Among 13 crystals that contain chlorine, we search for one whose Young's modulus equals 102 GPa to within 1 GPa. Each candidate is calculated in turn with PBEsol in VASP 6.6.1.

Earlier calculations provide the volume per atom for all of the candidates, summarised in the table that follows.

```
candidate,structure,volume per atom (Å³)
CsGeCl3,cubic perovskite,28.3
Cs2PtCl6,Fm-3m,29.4
K3Mo2ClO7,P6_3/mmc,18.2
Li2CdCl4,spinel,21.1
AlAgCl4,P-42c,28.8
CdCl2,Pnnm,24.3
RbCl,CsCl type,29.4
Li2HSCl,Imma,18.5
CsNaCl2,Cmcm,29.9
In3Br2Cl,P-6m2,32.5
RbAg3Cl4,Pm-3m,23.4
YClO,P4/nmm,16.4
CsRbNaYCl6,F-43m,29.8
```

Earlier results for crystals that contain chlorine show that those with a larger volume per atom mostly have a lower Young's modulus. This trend guides the choice among the candidates. Starting with RbAg3Cl4, we obtain a Young's modulus of 29 GPa. Since the value is too low, we move to a crystal with a smaller volume per atom, namely YClO at 16.4 Å³. Its result is 102 GPa. That crystal meets the target within the tolerance, so the search concludes here, having taken two runs.